I want the strain along [111] under uniaxial stress at which AlGa3Sb4 (P-43m) has a transverse strain of 0.55 %, to within 0.05 %. To find it, I run PBE calculations in VASP 6.6.1. The settings available to me are -2.4, -1.2, +1.2 and +2.4 %, and nothing in between.

My first calculation is at -1.2 %, and the result is 0.27 %.
-2.4 % is the next setting I try, because the value is too low and a crystal that is stretched in one direction usually shrinks across it. It yields 0.53 %.
I am now within the tolerance of the target and stop after two runs.